Among 9 crystals that contain beryllium, we want one whose minimum direct gap is 8.57 eV, within 0.20 eV. The minimum direct gap is calculated for each candidate in turn, with rSCAN in VASP. From earlier calculations, the candidates have the following values of volume per atom:

| candidate | volume per atom (Å³) |
|---|---|
| BeTe (zinc blende) | 22.625 |
| BeO (zinc blende) | 6.811 |
| ZnBeSe2 (P3m1) | 19.939 |
| BeO (wurtzite) | 6.825 |
| BeSe (zinc blende) | 17.136 |
| BeS (zinc blende) | 14.340 |
| BeCd2Te2S (I-4m2) | 27.461 |
| Be2C (antifluorite) | 6.686 |
| MgBe2P2 (P-3m1) | 14.169 |

Earlier results for crystals that contain beryllium show that a larger volume per atom mostly goes with a smaller minimum direct gap. We use that to guide the choice. We start with BeTe. Its minimum direct gap is 3.99 eV. That is too low, so we move to a crystal with a smaller volume per atom: BeO (zinc blende), at 6.811 Å³. It gives 8.57 eV. This crystal fits the requirement, which wraps up the search after two runs.